**Picking out one of the films that contain aluminium by its ionisation energy**

The question is which of 15 films that contain aluminium has an ionisation energy of 5.414 eV, within 0.040 eV. We calculate the ionisation energy with revPBE+D3(BJ) in CP2K, one candidate at a time. We took the structures as relaxed with PBEsol and then ran the calculations on them. So before starting, here is the band gap of each candidate, as found in earlier calculations.

```
candidate          crystal structure    film  band gap (eV)
AlIn2BN4(100)                    I-4  11.4 Å          0.372
AlGa2In2P5(11-20)                R3m   4.0 Å          2.011
Al2O3(100)                      C2/m  11.5 Å          4.524
GaAlP2(010)                   Pmc2_1  20.0 Å          1.721
GaAlAs2(11-20)                   R3m   6.0 Å          0.281
AlGaSbP(11-20)                   R3m   8.2 Å          0.981
Al5SbAs4(11-20)                  R3m   4.1 Å          1.847
AlGaBP3(010)                    Imm2   3.6 Å          1.324
Al2Ga2InAs5(100)               I-4m2   8.1 Å          1.013
AlIn2Cu3O6(100)                 C2/m  21.1 Å          0.223
La2AlGaO6(100)                  I4/m   5.4 Å          3.446
AlCuTe2(11-20)                  P3m1   8.5 Å          0.936
AlP(110)                 zinc blende  11.6 Å          1.290
AlIn4Sb2P3(010)                   Cm   8.5 Å          1.189
AlInBAs3(100)                   Imm2   3.8 Å          0.609
```

So for films that contain aluminium, the earlier results suggest a rule: when the band gap is larger, the ionisation energy is mostly higher too. We use that to pick candidates. So we try La2AlGaO6(100) first, and the ionisation energy is 5.627 eV. Too high. We go to a smaller band gap and take AlGa2In2P5(11-20), whose band gap is 2.011 eV. That gives 5.596 eV. Since that's too high, we look for a smaller band gap. For GaAlP2(010) the band gap is 1.721 eV, and the result is 5.387 eV. Since the result is within the tolerance of the target value, this is the crystal we wanted.